## Finding a wanted shear modulus among crystals that contain germanium

This search asks which of 13 crystals that contain germanium has a shear modulus of 33 GPa to within 2 GPa. Candidates are calculated one by one with PET-MAD-S 1.6, using UPET 0.3.1. From earlier calculations, the candidates have the following volumes per atom.

```
candidate   structure  volume per atom (Å³)
Ge7Sn            P3m1                  24.6
Cs2GeSnI6      P4/mmm                  45.1
Ti2Pt2SiGe        R3m                  17.2
Si3Ge5Sn4          Cm                  26.0
HfTiGe2          Pmma                  17.2
Si6GeSn3          R3m                  24.5
HfSi3Ge2C2         Cm                  14.8
Si5Ge4SnC2         Cm                  18.1
Si4Ge2SnC        P3m1                  19.7
Si5Ge4PbC2         Cm                  18.7
Hf2V2Si3Ge         Pm                  15.3
W3Si5Ge          Imm2                  13.6
SiGeSnN4       P2_1/m                  13.0
```

Earlier work on crystals that contain germanium shows that their shear moduli mostly fall as their volumes per atom grow, so the volume per atom of a candidate is a fair guide to its shear modulus.

First we calculate HfSi3Ge2C2 and obtain 72 GPa. We need a lower value, so we choose Si6GeSn3 with its larger volume per atom of 24.5 Å³. It gives 37 GPa. A straight line through the last two points reaches the target at a volume per atom near 25.6 Å³. The best match left is Si3Ge5Sn4, with a volume per atom of 26.0 Å³, which gives 32 GPa. This crystal is the one we were looking for.